In this example we have 13 films with (11-20) faces and want to find one whose electron affinity is 3.16 eV, within 0.03 eV. The electron affinity is calculated for one candidate at a time, using revTPSS in VASP. Before these calculations, the crystal structures had already been relaxed with a different method, r2SCAN.

For each candidate we also know the band gap from previous calculations. These values are collected in the following table.

| candidate | crystal structure | film | band gap (eV) |
|---|---|---|---|
| Al4SbAsP2(11-20) | R3m | 8.1 Å | 0.98 |
| AlGa2In2Sb5(11-20) | R3m | 9.0 Å | 0.76 |
| AlP(11-20) | wurtzite | 11.6 Å | 1.91 |
| Al3In2P5(11-20) | R3m | 4.0 Å | 2.20 |
| Sn3Te2Se(11-20) | P-3m1 | 8.7 Å | 0.70 |
| AlInSbP(11-20) | R3m | 4.3 Å | 1.75 |
| MgSe(11-20) | wurtzite | 8.4 Å | 3.21 |
| SnPb2Se3(11-20) | P-3m1 | 8.6 Å | 0.89 |
| AlGa4Sb2As3(11-20) | R3m | 8.3 Å | 0.88 |
| Si3Ge2Sn(11-20) | P3m1 | 8.1 Å, H-capped | 1.19 |
| InSb(11-20) | wurtzite | 4.6 Å | 1.45 |
| AgHF2(11-20) | R-3m | 3.7 Å | 2.65 |
| Al5SbAs3P(11-20) | R3m | 6.1 Å | 0.19 |

Earlier results for films with (11-20) faces show that those with a larger band gap mostly have a smaller electron affinity, and we can use this to guide our choice. We begin with AgHF2(11-20), whose electron affinity comes out as 3.63 eV. Since the result is too high, the next candidate should have a larger band gap. MgSe(11-20), at 3.21 eV, gives 3.16 eV. That is close enough to 3.16 eV, which makes this crystal the one we wanted. We needed two runs to find it.